## Finding the biaxial strain in the (110) plane that gives Al2CdS4 (I-4) a chosen mean nearest-neighbour distance

This section determines the biaxial strain in the (110) plane that brings the mean nearest-neighbour distance of Al2CdS4 (I-4) to 2.310 Å within 0.001 Å. The calculations use PET-MAD-S 1.6 in UPET. The calculations cover only the settings -1.2, 0, +1.2 and +2.4 %.

The search opens with a run at 0 %. It yields 2.301 Å.

So far the value is too low. Given that stretching a crystal usually moves its atoms apart, the search turns to +2.4 %, where the calculation yields 2.310 Å. This meets the target 2.310 Å within the tolerance and ends the search after two runs.